You wanted to know at which biaxial strain in the (001) plane AlAs (zinc blende) has a volume per atom of 22.483 Å³, to within 0.030 Å³. I ran PBE+D3(BJ) in GPAW at several settings to find out. Runs are possible at -1.5, -0.75, 0, +0.75 and +1.5 % and at no setting in between.

First I tried 0 % and got 22.820 Å³.

With the current value too high, and given that stretching a crystal usually gives it more volume, the sensible next step was -0.75 %. It produced 22.648 Å³.

Drawing a straight line through the last two results puts the target near -1.47 %, so I went to the closest setting, -1.5 %, and got 22.471 Å³.

This lands close enough to the target of 22.483 Å³, and the search ended after three runs.